The task is to find, among 11 crystals of three elements, a crystal with an effective electron mass of 0.09 mₑ, within 0.01 mₑ. Each candidate is calculated in turn with PBE+D3 in Quantum ESPRESSO. Structural relaxation was done in a separate step with PBEsol, ahead of these calculations.

Earlier work has given us the minimum direct gap for all candidates, shown in the following table.

| candidate | structure | minimum direct gap (eV) |
|---|---|---|
| Zn6Te5Se | Cm | 1.153 |
| Mg6Te5Se | Cm | 2.288 |
| AlAgCl4 | P-42c | 3.689 |
| Cd5SeS4 | R3m | 0.747 |
| KNa2Cl3 | Immm | 5.044 |
| InAlN2 | Cm | 1.136 |
| AlInP2 | R3m | 1.605 |
| Li5AsO | F-43m | 0.473 |
| Li5SbO | F-43m | 0.823 |
| Mg2SnO4 | spinel | 2.113 |
| Mg2SiO4 | spinel | 5.078 |

Among crystals of three elements, a larger minimum direct gap has mostly gone with a larger effective electron mass in earlier results, which helps us decide what to try.

We start with KNa2Cl3, whose effective electron mass comes out as 0.42 mₑ. We need to come down, so we try a smaller minimum direct gap: InAlN2 at 1.136 eV, which gives 0.16 mₑ. That is too high, so the next candidate should have a smaller minimum direct gap: Li5AsO, with 0.473 eV. It gives 0.09 mₑ. With this result within the tolerance, we have found our crystal after three runs in total.